The target for MgZnO2 (R-3m) is a minimum optical phonon frequency of 145.05 cm⁻¹, within 1.00 cm⁻¹. The setting to find is the strain along [0001] under uniaxial stress, and PBE calculations in VASP are used for it. The available settings are -1.2, 0, +1.2 and +2.4 %, and no others.

Run one is at 0 % and yields 151.61 cm⁻¹. That is too high. One run alone does not tell which way to go, so the next is at +1.2 %. It gives 145.06 cm⁻¹. That is within the tolerance, so the search stops here.